To pin down the pressure at which BP (zinc blende) had a Poisson's ratio of 0.194, within 0.003, a series of PBEsol runs was made in VASP. Only a fixed set of settings was available for the simulations: 0, 5, 10 and 20 GPa.

The initial run was made at 10 GPa and gave 0.168.

That was too low, and a single run could not show which way to go, so a second run followed at 5 GPa. It gave 0.152.

The last two runs, joined by a straight line, pointed to roughly 18.1 GPa. At 20 GPa, the closest setting on offer, the result was 0.194.

At 20 GPa, with 0.194, the target of 0.194 was met. The search took three runs.

The table below lists every run described above, in the order in which it was made.

| pressure (GPa) | Poisson's ratio |
|---|---|
| 10 | 0.168 |
| 5 | 0.152 |
| 20 | 0.194 |